### Finding the biaxial strain in the (001) plane that gives Nb2O5 (Pmm2) a chosen mean nearest-neighbour distance

The target is a mean nearest-neighbour distance of 1.940 Å for Nb2O5 (Pmm2), within 0.002 Å, and the variable to adjust is the biaxial strain in the (001) plane. Each run was a calculation with PBE in VASP. Because the available runs cover just 0, +1.5, +3 and +4.5 %, the question can only be answered to the resolution of these settings.

A first run was made at +4.5 %, and the result is 1.971 Å. It is known that stretching a crystal usually moves its atoms apart. As the result up to this point was too high, this pointed towards +3 %, which gave 1.957 Å. The last two runs, joined by a straight line, point to about +1.2 %. At +1.5 %, the closest setting to that, the value is 1.941 Å. Since this is within the tolerance, the search stopped at this point, having taken three runs.